Question: at which biaxial strain in the (001) plane does the minimum optical phonon frequency of VIr (P4/mmm) reach 166 cm⁻¹, within 1 cm⁻¹? Answered with PET-OMat-S calculations in UPET 0.3.1. The available settings are -0.75, 0, +0.75 and +1.5 %, and no runs can be made at other values.

Run 1 at 0 % yields 162 cm⁻¹. This is too low, but one point gives no direction. Trying +0.75 %, which gives 158 cm⁻¹. On a straight line through the last two runs, the target falls at about -0.75 %. The run at -0.75 %, closest to that, gives 166 cm⁻¹. This meets the target within the tolerance, and no further runs are needed.

The runs described so far, in the order they were made:

| strain (%) | min. optical phonon at Γ (cm⁻¹) |
|---|---|
| 0 | 162 |
| 0.75 | 158 |
| -0.75 | 166 |